Which strain along [001] under uniaxial stress gives Ba3In2O6 (I4/mmm) the wanted mean nearest-neighbour distance

The task for Ba3In2O6 (I4/mmm) is to find the strain along [001] under uniaxial stress that brings its mean nearest-neighbour distance to 2.2822 Å, within 0.0020 Å, using MACE-MPA-0 calculations in MACE 0.3.16. Runs can be done at -2.4, -1.2, 0, +1.2 and +2.4 % only.

The search starts at -2.4 %, which gives 2.2683 Å.
Result too low at this point. It is known that stretching a crystal usually moves its atoms apart. Following that, 0 % was tried and gave 2.2856 Å.
The target lies between the results at -2.4 % and 0 %, so the next run is at -1.2 %, between the two. It gives 2.2768 Å.
Search ends without a match. The target of 2.2822 Å lies between the results for -1.2 % and 0 %, which are neighbouring settings, but neither is within tolerance. Closest is 0 % at 2.2856 Å. A straight line between the two results reaches the target at about -0.5 %.